PBEsol calculations in Quantum ESPRESSO are used to find the biaxial strain in the (001) plane at which the elastic constant C13 of GeO2 (rutile) equals 159.5 GPa to within 3.0 GPa. Runs are available at -1.5, 0, +1.5 and +3 % and at no other settings.

The first run, at 0 %, gives 166.7 GPa. This is too high. With a single run we cannot tell which direction to move, so a second run is made at +1.5 %. It gives 149.3 GPa. The search ends without a match. The target of 159.5 GPa falls between the results of 0 % and +1.5 %, which are adjacent among the available settings, yet neither comes within the tolerance. Of the two, 0 % is closer, at 166.7 GPa, and linear interpolation puts the target near +0.6 %.